Tuning Zn2SiGeN4 (Pc) to a target band gap by way of the biaxial strain in the (001) plane

For Zn2SiGeN4 (Pc), the biaxial strain in the (001) plane is varied until the band gap is 3.664 eV within 0.030 eV. Each run is an mBJ calculation in VASP. Geometries come from an earlier relaxation with PBEsol. We can run at -2, -1, 0, +1 and +2 %, nothing in between.

A first calculation at 0 % yields 3.861 eV. Too high. With one point the direction is unknown, so the next run is at +1 %, giving 3.723 eV. Not far enough yet. The next run, further along at +2 %, gives 3.574 eV. Neither +1 % nor +2 % is within the tolerance, although 3.664 eV falls between their results and no available setting lies between them. Best: +1 %, 3.723 eV. Interpolating linearly gives about +1.4 %.